### Finding a target net spin moment per atom among crystals that contain iron

The task: find, among 12 crystals that contain iron, a crystal whose net spin moment per atom equals 1.43 μB to within 0.06 μB. BEEF-vdW calculations in VASP handle one candidate at a time. We take the crystal structures from an earlier relaxation with PBEsol.

Earlier calculations give the density of states near the Fermi level of each candidate, as the following table lists.

| candidate | structure | DOS within 0.2 eV of the Fermi level (states/eV per atom) |
|---|---|---|
| Fe3Co2 | I4/mmm | 0.682 |
| Fe2Co5Ni2Si | P4/mmm | 1.054 |
| FeIr7 | Fm-3m | 0.984 |
| FeCu7 | Fm-3m | 0.848 |
| Fe2O3 | R-3c | 0.750 |
| FeAu7 | Fm-3m | 0.908 |
| Fe6SiSn | R-3m | 0.750 |
| FeRu7 | Fm-3m | 1.068 |
| Fe6SiPb | R-3m | 0.815 |
| InFe6Si | R-3m | 0.803 |
| GaFe3Co4 | P4/mmm | 0.521 |
| CrFeCoGe | F-43m | 0.698 |

Earlier results on crystals that contain iron guide the search. In that group, crystals whose density of states near the Fermi level is higher mostly have a smaller net spin moment per atom.

1. The first candidate is GaFe3Co4, and its net spin moment per atom comes out as 1.77 μB.
2. We need a higher density of states near the Fermi level and take Fe3Co2, with 0.682 states/eV per atom. It returns 2.27 μB.
3. With Fe3Co2, the value moves the wrong way, which shows that the density of states near the Fermi level is not the only factor. We keep searching. Since the value is too high, we choose FeAu7, with a higher density of states near the Fermi level of 0.908 states/eV per atom, and obtain 0.39 μB.
4. Fitting a straight line to the last two results places the target at a density of states near the Fermi level of about 0.783 states/eV per atom. InFe6Si, at 0.803 states/eV per atom, is the closest of those left, and its result is 1.44 μB.

With this the target 1.43 μB is reached, and this crystal is our answer. The search uses four runs.